Target: a mean nearest-neighbour distance of 2.900 Å, within 0.001 Å, for MgTe (rock salt). Setting varied: biaxial strain in the (001) plane. Method: PET-OMAD-S+D3(BJ) in UPET 0.3.1. No setting other than 0, +0.5, +1 and +1.5 % can be run.

The first run, at 0 %, gives 2.904 Å.

Starting from an end of the range gave a value that was too high. All remaining settings lie on one side, and +1 % is next. The result is 2.895 Å.

The linear estimate from the last two runs is about +0.44 %. The closest setting available is +0.5 %, which gives 2.899 Å.

This matches the target within the tolerance. The search ends here, after three runs.